## Finding the pressure at which ZnPt (P4/mmm) reaches a target mean nearest-neighbour distance

The aim is to find the pressure at which the mean nearest-neighbour distance of ZnPt (P4/mmm) equals 2.618 Å to within 0.002 Å. I use PBEsol calculations carried out with GPAW 26.7.0. Calculations were feasible at 0, 2.5, 5 and 7.5 GPa and at no other setting.

At 0 GPa, the first calculation yields 2.651 Å. At this point my result was too high. It is known that pressure usually brings the atoms closer together, so the next setting I chose was 5 GPa, and it yielded 2.629 Å. Drawing a straight line through the two most recent results, I place the target at about 7.5 GPa. The calculation at 7.5 GPa, the closest setting available, yields 2.619 Å. This matches the target of 2.618 Å within the tolerance, so I stopped the search after three runs.